The task here is to find the biaxial strain in the (110) plane that brings the density of Hf3Ge2 (P4/mbm) to 12.37 g/cm³, with a tolerance of 0.02 g/cm³. The answer comes from calculations with r2SCAN using the unnamed plane-wave code. Calculations are available only at the following settings: -3, -2, -1 and 0 %.

At 0 %, the first calculation gives 12.06 g/cm³. The value so far is too low. Since stretching a crystal usually lowers its density, the next setting should lie on the side this indicates, so we try -1 %. It gives 12.22 g/cm³. Taking the last two runs and joining them with a straight line, we expect the target at roughly -1.9 %. The closest available setting, -2 %, gives 12.37 g/cm³. That is close enough to 12.37 g/cm³, and the search stops after three runs.